The task is to find which of 11 crystals of space group C2/m comes to a density of 3.2 g/cm³, allowing 0.3 g/cm³. The candidates are calculated with PET-OMAD-S in UPET, one at a time.

The mean atomic mass of each candidate is already known and is listed in the table below.

```
candidate	mean atomic mass (u)
NaCu3Ru2S6	51
IrRu2	131
AlNi	43
YScN2	40
Pb6SeS5	124
Pb10SeS9	122
Li6H5F	5
K2MoO4	34
Ti2NbW3C6	68
Ti3Mo4	75
ZrHf2CN2	81
```

Earlier results for crystals of space group C2/m show that those with a higher mean atomic mass mostly also have a higher density. This was used to guide the choice of candidates.

1. The first calculation is for AlNi and gives 5.9 g/cm³.
2. The result lies above the target, so Li6H5F is tried next, as its mean atomic mass is lower (5 u). It gives 1.1 g/cm³.
3. The last two results give a straight line. The target lies at a mean atomic mass of about 22 u. Of the candidates left, K2MoO4 is closest (34 u). It gives 3.1 g/cm³.

With this value inside the tolerance, this crystal is the one that was looked for.